The lattice parameter c of WSi2 (I4/mmm) should come to 7.8534 Å, within 0.0030 Å. The question is which pressure achieves this, and SevenNet-0 calculations in SevenNet settle it. Runs were possible at a fixed set of values, namely 0, 4, 8, 12 and 16 GPa.

We start at 0 GPa. The result is 7.8920 Å.

A known effect guides the next step: pressure usually shortens the lattice parameters. The value so far is too high. So the search moves to 4 GPa. That run gives 7.8770 Å.

A straight line through the last two runs reaches the target at about 10.3 GPa. The nearest available setting is 12 GPa, which gives 7.8459 Å.

Between 4 GPa and 12 GPa, the value crosses the target. The next step is 8 GPa, within that interval. It returns 7.8630 Å.

The search stops here with no setting that fits. Neighbouring settings 8 GPa and 12 GPa give results on either side of 7.8534 Å. Neither is within the tolerance. Setting 12 GPa comes closest, with 7.8459 Å. Linear interpolation puts the target at around 10.2 GPa.